Choosing the strain along [0001] under uniaxial stress for a target transverse strain in Cu5AuSn6 (P-3m1)

This section looks for the strain along [0001] under uniaxial stress that brings the transverse strain of Cu5AuSn6 (P-3m1) to 0.20 % within 0.04 %. Each run is an r2SCAN calculation in VASP. Calculations are limited to this set: -1.5, -0.75, +0.75 and +1.5 %.

At -1.5 %, our first calculation gives 0.37 %.

It helps to remember that a crystal that is stretched in one direction usually shrinks across it. Our value is too high, so -0.75 % is the next setting on the right side, and it gives 0.18 %.

The result lies within the tolerance, which completes the search.

Between the runs, an interpolation puts exactly 0.20 % at roughly -0.829 %.